Runs with PBE in VASP were made to find the thickness of a film with (100) faces at which GeO2 (rutile) had a band gap of 2.518 eV, within 0.040 eV. Calculations could be carried out only at 4.5, 6.7, 9 and 11.2 Å.

The first run, at 6.7 Å, gave 2.188 eV.

The result was too low. With only one point, the direction was unknown, so 11.2 Å was tried next, and it gave 1.781 eV.

Since the last change went in the wrong direction, the next run was placed at 4.5 Å instead. It gave 2.497 eV.

This was within the tolerance of the target, and the search ended after three runs.

The runs are tabulated below in the order in which they were performed.

| thickness (Å) | band gap (eV) |
|---|---|
| 6.7 | 2.188 |
| 11.2 | 1.781 |
| 4.5 | 2.497 |